The question is which of 8 crystals that contain hydrogen has a band gap of 3.76 eV, within 0.10 eV. We calculate the band gap with PBE0 in Quantum ESPRESSO 7.5, one candidate at a time. Before these calculations, the structures had already been relaxed with r2SCAN.

For each candidate we already know the mean atomic mass, as shown below.

| candidate | mean atomic mass (u) |
|---|---|
| MgCdB4H16 (Cmm2) | 8.9 |
| RbLiH2 (P4/mmm) | 23.6 |
| MgH2 (rutile) | 8.8 |
| MgB2H8 (P4_2nm) | 4.9 |
| RbNaH2 (P4/mmm) | 27.6 |
| CdB2H8 (P4_2nm) | 12.9 |
| RbKH2 (P4/mmm) | 31.6 |
| CsRbH2 (P4/mmm) | 55.1 |

We let earlier results guide the search. For crystals that contain hydrogen, those with a higher mean atomic mass have mostly shown a smaller band gap.

The first candidate is CdB2H8, and its band gap comes out as 5.71 eV. Since the value is too high, we picked RbKH2, which has a higher mean atomic mass of 31.6 u. The result is 4.57 eV. The result is above the target, which points to a crystal with a higher mean atomic mass. Next is CsRbH2 (55.1 u), giving 3.78 eV. With this value inside the tolerance, the search is complete and this crystal is the answer.